**Search among crystals that contain aluminium for a target minimum optical phonon frequency**

Which of 11 crystals that contain aluminium has a minimum optical phonon frequency of 109.8 cm⁻¹, within 4.0 cm⁻¹? Candidates are calculated one after another with PBEsol in the unnamed code. The bulk modulus of each candidate is known from earlier calculations and is listed below.

```
candidate	bulk modulus (GPa)
ThAl8Fe4 (I4/mmm)	136.8
Al3As2P (Cmc2_1)	77.0
Al2CoW (P4/mmm)	198.5
AlCuRu2 (Pmm2)	228.3
NbAlCu2 (P4/mmm)	161.0
AlIn5As3P3 (P3m1)	63.5
Al4CuIr (I422)	137.6
AlTlAsP (Pmm2)	63.4
AlCuRu (I4mm)	189.1
AlNi2Mo (Heusler)	217.1
Al6AsP5 (P3m1)	84.3
```

For crystals that contain aluminium, earlier calculations indicate that the minimum optical phonon frequency is mostly higher where the bulk modulus is higher. Candidates are selected with this in mind.

The first candidate is AlCuRu, with a minimum optical phonon frequency of 189.1 cm⁻¹. Since the value is too high, Al6AsP5 is calculated next for its lower bulk modulus of 84.3 GPa. The result is 55.0 cm⁻¹. From a straight line through the two latest results, a bulk modulus of about 127.1 GPa is expected. Of the remaining crystals, ThAl8Fe4 (136.8 GPa) is nearest, giving 107.0 cm⁻¹. The crystal sought is thus identified after three runs.